This search looks for the biaxial strain in the (0001) plane at which the band gap of ZnS (wurtzite) comes to 1.953 eV, within 0.010 eV. Each run uses PBEsol+D3 in GPAW 26.7.0. These calculations start from structures relaxed with a different method, PBEsol. Only the values 0, +1, +2 and +3 % can be sampled in the calculations.

The search begins at +1 %, which gives 2.144 eV. This is too high. One run does not show which way to go, so a second run is made at +2 %. It gives 2.055 eV. From a straight line through the last two points, the target lies at about +3.1 %. The run at +3 % gives 1.956 eV. This meets the target of 1.953 eV within the tolerance. The search ends.